For BaSn2PbO6 (Amm2), the biaxial strain in the (100) plane is to be found at which the mean nearest-neighbour distance comes to 2.153 Å, with a tolerance of 0.002 Å. The runs are done with r2SCAN in GPAW 26.7.0. Runs may be carried out at -4.5, -3, -1.5 and 0 %, and at no other settings.

First, −3 % is tried. This gives 2.137 Å.

It is known that stretching a crystal usually moves its atoms apart. With the current value too low, the search was therefore moved to −1.5 %, which gave 2.152 Å.

The target of 2.153 Å is reached within the tolerance. No further settings were tried.